A crystal of specified density from crystals of four elements

HSE06 calculations in VASP, one candidate at a time, seek a density of 4.9 g/cm³ (within 0.1 g/cm³) among 12 crystals of four elements. Known mean atomic mass of the candidates:

| candidate | mean atomic mass (u) |
|---|---|
| AlCdNO (Pmc2_1) | 42.3 |
| Al3GaIn6P10 (C2) | 57.5 |
| Zr2Hf2SeS7 (Cm) | 70.2 |
| InCd2CuS4 (I-42m) | 66.4 |
| Mg2InAgS4 (I-42m) | 49.9 |
| Mg2InCuS4 (I-42m) | 44.4 |
| SnPbTeSe (Pm) | 133.1 |
| RhIrSb2Se2 (P2_1) | 116.1 |
| Zn2Hg2SeS3 (R3m) | 88.4 |
| GaInAsP (P222_1) | 72.6 |
| Al4GaSb3P2 (Imm2) | 60.5 |
| LaYSi2O7 (C2/m) | 36.0 |

In earlier results for crystals of four elements, the density is mostly higher where the mean atomic mass is higher. Candidates are chosen accordingly.

The first candidate is Zn2Hg2SeS3, with a density of 6.2 g/cm³. Since the value is too high, the search moves to a lower mean atomic mass: InCd2CuS4 (66.4 u), giving 4.7 g/cm³. By a straight line through the last two results, the target lies at a mean atomic mass of about 69.3 u. Zr2Hf2SeS7 (70.2 u) is nearest and yields 4.9 g/cm³. The result is within the tolerance, and this crystal is the one sought.